We ask at which biaxial strain in the (010) plane the strain normal to the plane of ZrTiSi4 (F222) reaches −0.42 %, within 0.04 %, and answer with optB86b-vdW calculations in VASP 6.6.1. Runs are available at -1.6, -0.8, +0.8 and +1.6 % and at no other setting, so the answer must be one of these.

The first run, at +0.8 %, gives −0.20 %.

The value so far is too high. Since a crystal that is stretched in a plane usually gets thinner across it, we move to +1.6 %, which gives −0.40 %.

The result matches −0.42 % within the tolerance, which ends the search.